The task is to find the pressure at which PdO2 (rutile) has a lattice parameter a of 4.49 Å. A deviation of 0.01 Å is allowed. Each run is a calculation with PW91, done in SIESTA. The runs can be done at 0, 2, 4 and 8 GPa. No other settings are possible.

We start at 0 GPa. The result is 4.56 Å.

The value so far is too high. We know that pressure usually shortens the lattice parameters. So the next setting is 2 GPa, on the side this points to. It gives 4.54 Å.

By a linear estimate, the target is reached at about 7.0 GPa. We take 8 GPa, the nearest setting. The run gives 4.49 Å.

This is within the tolerance, so the search ends.

The table below lists all runs described above, in the order in which they were made.

| pressure (GPa) | a (Å) |
|---|---|
| 0 | 4.56 |
| 2 | 4.54 |
| 8 | 4.49 |